Finding the share of Os replaced by Co at which AlOs (CsCl type) has the desired mean nearest-neighbour distance

For AlOs (CsCl type), the share of Os replaced by Co is sought at which the mean nearest-neighbour distance equals 2.5875 Å to within 0.0070 Å. The calculations use PET-OMAD-S in UPET. The runs are restricted to the settings 0, 25, 50, 75 and 100 %. Intermediate values cannot be computed.

Starting at 100 %, the result is 2.4440 Å. The first value, obtained at the extreme setting, falls short of the target. Only one side is left open, and the next run, with 50 %, gives 2.5305 Å. Drawing a straight line through the last two results places the target at about 17 %. The run is made at 25 %, the nearest setting, and gives 2.5642 Å. By a linear estimate from the last two runs, the target lies near 8 %. The closest available setting, 0 %, gives 2.5914 Å. This agrees with the target of 2.5875 Å within the tolerance. The search stops.